Calculations with PET-OMat-S in UPET are carried out on 15 crystals that contain nitrogen, one at a time, to find one with an elastic constant C11 of 127.5 GPa, within 20.0 GPa. For all candidates, the formation energy has already been calculated. The values are collected below.

```
candidate	structure	formation energy (eV/atom)
YTi2N	P6_3/mmc	-0.7824
Y3Sc2InN6	P3m1	-1.4722
TaRuN	P4/nmm	-0.6433
HfTi2CN2	P3m1	-1.4995
TiNb3CN3	P4/mmm	-0.9962
Cr2W2P3N	P3m1	-0.3034
Hf2Ti4CN	P-3m1	-0.6983
Co2NCl	P3m1	-0.0154
B2PN	P-3m1	1.1446
LaAl2N3	P-3m1	-0.9081
InBPN	R3m	-0.1943
ZrAlN2	P-3m1	-1.1930
TaNbCN	P6_3mc	-0.8210
Mg6Zn2GaN	P4/mmm	0.0533
HfMoN2	P312	-0.9562
```

Previous calculations on crystals that contain nitrogen show a tendency for the elastic constant C11 to be lower when the formation energy is higher. This tendency informs the choice of the next candidate.

The first calculation is carried out for B2PN and yields an elastic constant C11 of 10.5 GPa. This is too low, so a crystal with a lower formation energy is chosen next: Mg6Zn2GaN, with a formation energy of 0.0533 eV/atom. It gives 89.6 GPa. A linear estimate from the two most recent results puts the target near a formation energy of -0.4696 eV/atom. The nearest remaining candidate is Cr2W2P3N (-0.3034 eV/atom), which yields 275.3 GPa. On a linear estimate from the last two results, the target corresponds to a formation energy of about -0.0195 eV/atom. The candidate nearest to this is Co2NCl, at -0.0154 eV/atom, and the calculation gives 124.6 GPa. With this result the search is complete after four runs. The crystal matches 127.5 GPa within the tolerance.